Using PBEsol in VASP 6.6.1, we searched for the pressure giving a lattice parameter c of 15.0358 Å for CaMgTe2Se8 (I-4), to within 0.0400 Å. Only the settings 0, 2, 4 and 8 GPa were accessible to the calculations.

The first run, at 0 GPa, gave 15.5045 Å. So far the value had been too high. As pressure usually shortens the lattice parameters, the search continued at 2 GPa, where the result was 15.2387 Å. A straight line through the last two runs reached the target at about 3.5 GPa. The nearest available setting was 4 GPa, which gave 15.0160 Å. This met the target of 15.0358 Å within the tolerance after three runs in total.